At which biaxial strain in the (001) plane does the density of BaSr3Pb4 (Cm) come to 6.633 g/cm³, within 0.009 g/cm³? I answered this with PBE calculations in VASP. The available settings are -1, -0.5, 0, +0.5 and +1 %. No runs are possible between or beyond these values.

I began with a run at -1 % and got 6.686 g/cm³. The current value is too high. Stretching a crystal usually lowers its density, so I chose -0.5 % as the next setting. It gave 6.638 g/cm³. Since this lies within the tolerance, no further runs were needed. The search took two runs in total.